# A crystal with a set formation energy among crystals that contain dysprosium

The aim is to find, among 10 crystals that contain dysprosium, one with a formation energy of −3.171 eV/atom, within 0.040 eV/atom. Candidates are calculated one by one with PBEsol in the unnamed code. The table lists the volume per atom for each candidate, taken from earlier calculations.

```
candidate      structure  volume per atom (Å³)
LiDy4Cd2Re          R-3m                 23.49
LiDy4Cd2Fe          R-3m                 23.50
LaDyNi2C4           Amm2                 12.60
DyNbO4              P2/c                 12.08
DyZnTl          P6_3/mmc                 22.62
LiDy4MnCd2          R-3m                 24.38
ThDy           CsCl type                 29.62
DyMn2Si2          I4/mmm                 15.04
DyPtBi      half-Heusler                 24.65
DyLuZn17             R3m                 15.09
```

Earlier results for crystals that contain dysprosium show that a larger volume per atom mostly goes with a higher formation energy. This guides the choice.

1. Candidate one is LiDy4Cd2Fe, at −0.078 eV/atom.
2. The value exceeds the target, which points to a smaller volume per atom. DyNbO4, with 12.08 Å³, gives −3.169 eV/atom.

This crystal fits the target, and no further candidates are needed.